**Matching a set mean nearest-neighbour distance within crystals of space group Imm2**

Which of these 12 crystals of space group Imm2 has a mean nearest-neighbour distance of 2.00 Å, within 0.03 Å? We find out by calculating one candidate after another with MACE-MPA-0 in MACE. The table lists the known mean atomic mass of each candidate.

\begin{tabular}{lr}
\hline
candidate & mean atomic mass (u) \\
\hline
TiNbP2 & 51 \\
TiTaWC3 & 75 \\
Ga2InP3 & 58 \\
Na2La2Sb2O & 83 \\
LaScAl2O6 & 33 \\
Si3Ge2 & 46 \\
ZrAl2PbO6 & 45 \\
Ge2SnTe2Se & 100 \\
Cd3Te2Se & 112 \\
Ga2Se3 & 75 \\
In2BAs3 & 78 \\
Mg5ZnHg2Se4S4 & 65 \\
\hline
\end{tabular}

Earlier results for crystals of space group Imm2 show that those with a higher mean atomic mass mostly have a larger mean nearest-neighbour distance. That guides the choice here. First candidate: TiNbP2. Its mean nearest-neighbour distance comes out at 2.49 Å. Too high. So next a crystal with a lower mean atomic mass: LaScAl2O6, whose mean atomic mass is 33 u. It gives 1.98 Å. That fits, so the search stops with this crystal after two runs.